Among 12 films that contain lead, one is sought with a band gap of 1.1 eV, within 0.1 eV. Since each band gap must be calculated with PBEsol in VASP, the candidates are taken one by one.

Values of the mean nearest-neighbour distance from earlier calculations are available for all candidates and are listed below.

| candidate | crystal structure | film | mean nearest-neighbour distance (Å) |
|---|---|---|---|
| Pb2SeS(11-20) | P3m1 | 5.0 Å | 2.7336 |
| Pb3SeS2(11-20) | P-3m1 | 8.4 Å | 2.7472 |
| PbGeO3(001) | C2/m | 6.7 Å | 1.9539 |
| MgPbSe2(11-20) | R-3m | 4.1 Å | 2.6207 |
| Rh7Ge2Pb5(10-10) | – | 11 Å, Ge at the surface | 2.5901 |
| CdPtPb(110) | half-Heusler | 6.9 Å | 2.7641 |
| Cd2SnPb2S5(11-20) | R3m | 8.0 Å | 2.5828 |
| SnPb2TeSe2(100) | Immm | 4.3 Å | 2.8327 |
| Ti3Pb(0001) | – | 10 Å, Pb at the surface | 2.7825 |
| Zn2SnPb3Te6(110) | – | 10 Å, Zn at the surface | 3.0262 |
| SnPb4Te5(11-20) | R-3m | 9.1 Å | 3.0230 |
| Y2Sn3Pb3(111) | – | 11 Å, Pb at the surface | 3.1414 |

Earlier results for films that contain lead show that those with a larger mean nearest-neighbour distance mostly have a smaller band gap. This guides the choice of the next candidate. The search opens with Ti3Pb(0001). Its band gap is 0.0 eV. The result falls short of the target. The next candidate therefore has a smaller mean nearest-neighbour distance: Cd2SnPb2S5(11-20) (2.5828 Å), which gives 1.3 eV. According to a straight line through the last two points, the target lies at a mean nearest-neighbour distance of about 2.6135 Å. The remaining candidate closest to this is MgPbSe2(11-20) (2.6207 Å), giving 2.2 eV. The calculation for MgPbSe2(11-20) does not follow the rule of thumb, since it moved away from the target. The mean nearest-neighbour distance alone is therefore not decisive, and the search continues. Since the value lies above the target, CdPtPb(110) follows, with its larger mean nearest-neighbour distance of 2.7641 Å. It yields 0.0 eV. A straight line through the last two results puts the target at a mean nearest-neighbour distance of about 2.6924 Å. Of the remaining candidates, Pb2SeS(11-20) comes nearest (2.7336 Å), and it gives 1.7 eV. Since the value lies above the target, Pb3SeS2(11-20) follows, with its larger mean nearest-neighbour distance of 2.7472 Å. It yields 1.2 eV. With this value the target of 1.1 eV is met within the tolerance, and this crystal is taken as the one sought.